The strain along [100] under uniaxial stress is varied until the density of NbCrS2O10 (P4) equals 3.831 g/cm³ to within 0.005 g/cm³. Each run is a calculation with PBEsol in VASP. Calculations are available only at the following settings: 0, +1, +2 and +3 %.

Starting at 0 %, the value obtained is 3.866 g/cm³.

With the value too high, the relation that stretching a crystal usually lowers its density determines the side on which to continue. The run at +1 % returns 3.829 g/cm³.

This result is within the tolerance, and the search ends after two runs.

By interpolation between the runs, exactly 3.831 g/cm³ corresponds to a setting of approximately +0.95 %.